At which strain along [001] under uniaxial stress does TiSi (Cmmm) have a mean nearest-neighbour distance of 2.586 Å? A deviation of up to 0.001 Å is accepted. The search uses PET-MAD-S 1.6 calculations run in UPET 0.3.1. No runs can be made at settings other than -2.4, -1.6, -0.8 and 0 %.

The search starts at -0.8 %. The result is 2.605 Å. Status: the value is too high. Known relation: stretching a crystal usually moves its atoms apart. Next setting: -1.6 %. Result: 2.595 Å. A straight line through the last two runs reaches the target at about -2.32 %. The nearest available setting is -2.4 %. It gives 2.586 Å. The tolerance is met. The search concludes with three runs in total.